### The minimum direct gap of crystals of space group I-4 and the choice of a crystal

A minimum direct gap of 3.20 eV, within 0.10 eV, is sought among 12 crystals of space group I-4, calculating the candidates one by one with PBE in VASP.

For each candidate the formation energy is known from earlier calculations and appears in the following table.

| candidate | formation energy (eV/atom) |
|---|---|
| LiYZrHfO6 | -3.16 |
| BaSrHfSnO6 | -2.81 |
| ScPS4 | -0.78 |
| Zr2HfSiO8 | -3.27 |
| LuTaSi2O8 | -2.93 |
| GeSnSe4 | -0.28 |
| Si5GeN8 | -0.83 |
| Ga2CdSe4 | -0.62 |
| SiC5N8 | 0.45 |
| LiLaZrHfO6 | -3.20 |
| In2CdTe4 | -0.38 |
| NaAlSi2N4 | -0.95 |

The choice is guided by earlier results for crystals of space group I-4, in which the minimum direct gap is mostly smaller where the formation energy is higher. Starting with LiYZrHfO6, the result is 3.96 eV. Too high. Moving to a higher formation energy, the next candidate is BaSrHfSnO6 (-2.81 eV/atom), which gives 3.77 eV. Since the result lies above the target, the next candidate should have a higher formation energy. The choice is Si5GeN8 (-0.83 eV/atom), giving 3.68 eV. Since the result is too high, GeSnSe4 is taken next, with its higher formation energy of -0.28 eV/atom. It gives 1.40 eV. A linear estimate from the last two results places the target near a formation energy of -0.71 eV/atom. The closest remaining candidate is ScPS4 (-0.78 eV/atom), which gives 1.63 eV. The search ends here. Its guiding rule and the values found so far require a formation energy between -0.83 eV/atom and -0.78 eV/atom, a range that none of the untried candidates occupies. The closest value, 3.68 eV, was found for Si5GeN8.